Calculations with MACE-MPA-0+D3(BJ) in MACE 0.3.16 were run one candidate at a time to find which of 12 crystals that contain magnesium gives a maximum zone-centre phonon frequency without LO shift of 248 cm⁻¹ within 10 cm⁻¹. Values of bulk modulus for all candidates, taken from previous calculations, were as follows.

| candidate | structure | bulk modulus (GPa) |
|---|---|---|
| Mg4ZrSnO8 | P2/m | 142.3 |
| MgZn5O6 | P31m | 138.7 |
| Mg2TiSiO6 | Cm | 164.8 |
| MgSn5O6 | Cm | 48.8 |
| MgGeO3 | Pnma | 197.5 |
| MgCd4Te2Se3 | R3m | 41.9 |
| MgZnSi2O6 | R3 | 196.9 |
| LaMg2TaO6 | R-3 | 151.2 |
| Y2MgZrO6 | P2_1/c | 165.1 |
| MgBeCd2Te4 | Cm | 46.2 |
| Mg3Zn2CdO6 | P3m1 | 119.1 |
| MgZnIn4O8 | F-43m | 136.9 |

Previous results for crystals that contain magnesium had shown that a higher bulk modulus was mostly accompanied by a higher maximum zone-centre phonon frequency without LO shift, and the next pick was based on this.

The search started with Y2MgZrO6, which gave 691 cm⁻¹. With the result too high, the search moved to a lower bulk modulus: MgCd4Te2Se3 (41.9 GPa), which gave 252 cm⁻¹. The requirement was met, and no further crystals were examined.